Search over 11 crystals that contain germanium for a minimum direct gap of 6.9 eV within 0.2 eV. Method: evGW@r2SCAN in VASP, one candidate per run. Before these calculations, the structures were relaxed using r2SCAN.

Candidates with their known mean atomic mass:

```json
[
  {"candidate": "Ti3GeO8", "structure": "Pmmm", "mean atomic mass (u)": 28.7},
  {"candidate": "Si4GeC5", "structure": "P3m1", "mean atomic mass (u)": 24.5},
  {"candidate": "Si3Ge", "structure": "R3m", "mean atomic mass (u)": 39.2},
  {"candidate": "Hf3GeO8", "structure": "Pmmm", "mean atomic mass (u)": 61.3},
  {"candidate": "Li8GeSnO8", "structure": "Amm2", "mean atomic mass (u)": 20.8},
  {"candidate": "Mg2GeSnS6", "structure": "R3", "mean atomic mass (u)": 43.2},
  {"candidate": "ZnGeO3", "structure": "R-3", "mean atomic mass (u)": 37.2},
  {"candidate": "In2CdGeP4", "structure": "I-42m", "mean atomic mass (u)": 67.3},
  {"candidate": "Mg2GeSnO6", "structure": "R3", "mean atomic mass (u)": 33.6},
  {"candidate": "GeSn3O8", "structure": "Pmmm", "mean atomic mass (u)": 46.4},
  {"candidate": "GeC", "structure": "P6_3mc", "mean atomic mass (u)": 42.3}
]
```

For crystals that contain germanium, earlier results link a higher mean atomic mass mostly to a smaller minimum direct gap. The next candidate is picked accordingly. In2CdGeP4 comes first and yields 1.7 eV. Too low, hence Si4GeC5, with mean atomic mass 24.5 u, which is lower. It gives 4.3 eV. Below the target, so a lower mean atomic mass is needed: Li8GeSnO8, at 20.8 u, gives 6.8 eV. The result meets 6.9 eV within the tolerance, and this crystal is the one looked for.